The target is a maximum zone-centre phonon frequency without LO shift of 250 cm⁻¹, within 20 cm⁻¹, among 11 crystals that contain gallium. We evaluate the candidates singly with PET-OMAD-S in UPET. Each candidate already has a calculated mean nearest-neighbour distance, shown in the table.

| candidate | mean nearest-neighbour distance (Å) |
|---|---|
| Ga2SbN (P-4m2) | 2.1903 |
| GaIn3As4 (P-4m2) | 2.5769 |
| Al2GaBN4 (P3m1) | 1.7719 |
| MgGa2As2 (Cmmm) | 2.6473 |
| Sc4GaN5 (I4/mmm) | 2.1734 |
| Sc2GaAg (P4/mmm) | 2.9037 |
| Al2Ga (CdI2 type) | 2.8317 |
| Ga3Sb2P5 (R3m) | 2.4192 |
| Ga5In3Sb8 (Pm) | 2.6782 |
| Ga2CdTe4 (I-4) | 2.6614 |
| AlGa2N3 (I-4m2) | 1.9214 |

The choice follows a trend in earlier results for crystals that contain gallium: a larger mean nearest-neighbour distance usually comes with a lower maximum zone-centre phonon frequency without LO shift.

The search starts with Ga2CdTe4 and yields 216 cm⁻¹.

Since the value lies below the target, we choose a smaller mean nearest-neighbour distance and calculate MgGa2As2 (2.6473 Å), which gives 226 cm⁻¹.

The result falls short of the target. We therefore pick Ga3Sb2P5, whose mean nearest-neighbour distance is smaller at 2.4192 Å, and obtain 384 cm⁻¹.

A linear estimate from the last two results suggests a mean nearest-neighbour distance of about 2.6127 Å. Among those left, GaIn3As4 is nearest, at 2.5769 Å. Its result is 237 cm⁻¹.

This crystal meets 250 cm⁻¹, and the search concludes.